Finding a crystal with a target estimated Vickers hardness among crystals of space group R3m

The task is to pick out, from 10 crystals of space group R3m, one that has an estimated Vickers hardness of 4.9 GPa within 0.1 GPa. We calculate the estimated Vickers hardness for a single candidate at a time with PET-MAD-S 1.6, run in UPET 0.3.1. Earlier calculations have already provided the volume per atom for every candidate, as shown in the table below.

```
candidate    volume per atom (Å³)
Al3GaInSb5                 30.462
Ga4InAs4N                  21.218
Al5Sb3P2                   25.730
Ga3In2Sb5                  31.355
In5Sb3P2                   31.064
GeSn2C                     21.894
AlGa4Sb5                   29.035
AlIn3Sb2As2                30.062
In4SbAs2P                  29.223
GaIn4As2N3                 19.078
```

To choose among the candidates, we rely on earlier results for crystals of space group R3m. In those, a larger volume per atom has mostly been accompanied by a lower estimated Vickers hardness. A first calculation for AlIn3Sb2As2 gives 3.7 GPa. Since the result is too low, the next candidate should have a smaller volume per atom. Al5Sb3P2, at 25.730 Å³, gives 4.9 GPa. That is close enough to 4.9 GPa, which makes this crystal the one we wanted. We needed two runs to find it.